The target is an ionisation energy of 5.22 eV, within 0.04 eV. The candidates are 11 films that contain zinc. One candidate at a time is calculated with LDA in Quantum ESPRESSO. The following table shows the band gap for each candidate. The values come from earlier calculations.

| candidate | crystal structure | film | band gap (eV) |
|---|---|---|---|
| ZnTe(110) | zinc blende | 12.7 Å | 1.69 |
| Zn5TeSe4(11-20) | R3m | 4.0 Å | 2.34 |
| MgZn4S5(11-20) | R3m | 5.7 Å | 2.38 |
| Zn3Hg2Te4Se(010) | Imm2 | 8.7 Å | 0.78 |
| ZnCdSe2(11-20) | R3m | 8.1 Å | 1.51 |
| Mg3ZnS4(110) | P4/mmm | 7.6 Å | 1.15 |
| ZnO(100) | P4_2/mnm | 5.6 Å | 1.44 |
| Zn2CdSe3(11-20) | P3m1 | 6.1 Å | 1.68 |
| ZnCd2Te2S(010) | Imm2 | 6.5 Å | 0.83 |
| Zn3SeS2(010) | Cc | 17.2 Å | 2.03 |
| MgZnSe2(11-20) | R3m | 8.1 Å | 2.22 |

Earlier results for films that contain zinc show a trend. Those with a larger band gap mostly have a higher ionisation energy. This guides the choice of candidate. The calculation for Zn3Hg2Te4Se(010) comes first. Its ionisation energy is 5.05 eV. This is below the target. The next candidate should have a larger band gap. The choice is Mg3ZnS4(110) (1.15 eV), which gives 5.36 eV. The linear estimate from the last two results is a band gap of roughly 0.98 eV. ZnCd2Te2S(010), with 0.83 eV, is the closest of those left, and its result is 5.19 eV. With this result the search is complete after three runs. This crystal is the answer.